**Dependence of the gap between filled and empty levels of HfSiO4 (Cmmm) on the share of O replaced by P**

At what share of O replaced by P does the gap between filled and empty levels of HfSiO4 (Cmmm) come to 3.535 eV, within 0.100 eV? To find out, calculations were run with HSE06+D3(BJ)-ATM in the unnamed code. Before these calculations, the structures had been relaxed with PBEsol. Calculations are available only at the settings 0, 6.25, 12.5 and 25 %.

A first calculation at 12.5 % gives a value of 0.755 eV. The first result falls short of the target. To learn which way the value changes, a second run is made at 25 %, and it yields 0.705 eV. Because the last step increased the distance to the target, the direction is reversed, and the run at 6.25 % gives 1.748 eV.

The last run came closer but fell short, so the setting is moved further, to 0 %. This gives 3.540 eV. This is close enough to the target of 3.535 eV, and the search stops. Between the runs, an interpolated estimate gives about 0.02 % as the setting for exactly 3.535 eV.